**Which of the films that contain aluminium has the wanted electron affinity?**

Using GPAW with PBE0@PBE, candidates from 11 films that contain aluminium are calculated one by one until the electron affinity matches 3.06 eV within 0.04 eV. The crystal structures were relaxed beforehand with PBE, a different method from the one used for these values.

For each candidate, the band gap was obtained in earlier calculations. The values are collected here.

```
candidate,crystal structure,film,band gap (eV)
Al2SbAs(11-20),R3m,6.3 Å,1.2
Al5Ga5Sb4As6(11-20),–,"10 Å, Sb at the surface",1.6
Al2CS(11-20),R3m,8.6 Å,2.1
AlIn2AsP2(11-20),P3m1,6.2 Å,1.9
AlGa4As5(010),Cm,8.2 Å,2.4
AlGaInAs3(010),Imm2,8.3 Å,2.4
AlInAs2(11-20),R3m,4.2 Å,3.1
AlIn2As3(100),I-4m2,4.3 Å,2.9
AlGa2P3(010),Imm2,17.5 Å,2.5
AlN(10-10),wurtzite,5.4 Å,4.5
AlGa2As3(010),Imm2,12.2 Å,2.3
```

To pick the next candidate, we use a trend seen in earlier results for films that contain aluminium: a larger band gap mostly comes with a smaller electron affinity.

As a first candidate, AlGa2P3(010) gives 3.76 eV. Too high. A larger band gap is needed, so AlInAs2(11-20) (3.1 eV) is next, giving 3.04 eV. Here the search ends, since this is the crystal we wanted.